### Screening gallium-doped crystals for a target maximum gap near the Fermi level

Among 14 gallium-doped crystals, a crystal with a maximum gap near the Fermi level of 4.4 eV, within 0.2 eV, is sought. The candidates are calculated individually with LDA in VASP 6.6.1. For each candidate, the distance to the site's neighbours has already been calculated. These values are as follows.

| candidate | crystal structure | defect | mean distance to neighbours (Å) |
|---|---|---|---|
| Al3AsP2 | Imm2 | Ga-doped, cell of 30 atoms | 2.374 |
| Cd8Se3S5 | Pm | Ga-doped, cell of 32 atoms | 2.395 |
| Al2O3 | C2/m | Ga-doped, cell of 30 atoms | 1.822 |
| GeO2 | P4_2/mnm | Ga-doped, cell of 24 atoms | 1.935 |
| Sc2AlN3 | Cmcm | Ga-doped, cell of 24 atoms | 2.183 |
| MgO | P4_2/mnm | Ga-doped, cell of 32 atoms | 1.889 |
| Al2CdS4 | I-4 | Ga-doped, cell of 35 atoms | 2.267 |
| GeSn3O8 | Immm | Ga-doped, cell of 24 atoms | 1.988 |
| Zn2GeSnO6 | R3 | Ga-doped, cell of 40 atoms | 1.931 |
| SiGe | Cc | Ga-doped, cell of 32 atoms | 2.375 |
| MgZn2CdO4 | Pmm2 | Ga-doped, −3% biaxial strain in the (100) plane, cell of 32 atoms | 1.861 |
| ZnGeP2 | I-42d | Ga-doped, cell of 32 atoms | 2.324 |
| ScAlO3 | R3c | Ga-doped, cell of 40 atoms | 1.968 |
| TiSiO4 | Cmmm | Ga-doped, cell of 24 atoms | 1.952 |

Among gallium-doped crystals, a larger distance to the site's neighbours has in earlier results mostly gone together with a smaller maximum gap near the Fermi level. The search makes use of this tendency.

The first result, for Ga-doped MgZn2CdO4, is 0.9 eV. Since the value falls short of the target, the next candidate has a smaller distance to the site's neighbours. This is Ga-doped Al2O3 (1.822 Å), which yields 4.4 eV. The search concludes with Ga-doped Al2O3, which gives 4.4 eV. In all, two runs were made.